Here we search 11 point defects in crystals that contain chlorine for a gap between filled and empty levels of 5.832 eV within 0.050 eV. We run rVV10 calculations in the unnamed code, one candidate after the other.

Before starting, it helps to look at what is already known. The distance to the site's neighbours of each candidate has been calculated before and is given below.

| candidate | crystal structure | defect | mean distance to neighbours (Å) |
|---|---|---|---|
| ZrI2Cl2 | P2/c | Se-doped, cell of 30 atoms | 2.70 |
| MnCl2 | R-3m | Se-doped, cell of 36 atoms | 2.51 |
| Hg3Bi2S2Cl8 | C2/m | 16.7% Pb | 2.89 |
| InCl | Cmcm | 25% Cd | 3.00 |
| MgCl2 | CdI2 type | S-doped, +1% biaxial strain in the (0001) plane, cell of 54 atoms | 2.51 |
| MoCl3 | C2/m | Se-doped, cell of 32 atoms | 2.41 |
| BeCl2 | Ibam | Br-doped, cell of 30 atoms | 2.20 |
| Sn2AsPCl2 | Pm | 12.5% S | 2.59 |
| VClO | Pmmn | 12.5% Se, +1.5% biaxial strain in the (001) plane | 2.36 |
| PaCl5 | C2/c | 16.7% Hf | 2.56 |
| CrCl3 | R-3 | Co-doped, cell of 32 atoms | 2.29 |

Earlier results for point defects in crystals that contain chlorine suggest a trend: a larger distance to the site's neighbours usually comes with a smaller gap between filled and empty levels. The choice of candidates follows this trend.

Our first calculation is for S-doped MgCl2, with a result of 0.803 eV. Too low. We therefore choose Br-doped BeCl2, with a smaller distance to the site's neighbours of 2.20 Å, and obtain 5.866 eV. The calculation for Br-doped BeCl2 gives 5.866 eV, which meets the target. In all, the search took two runs.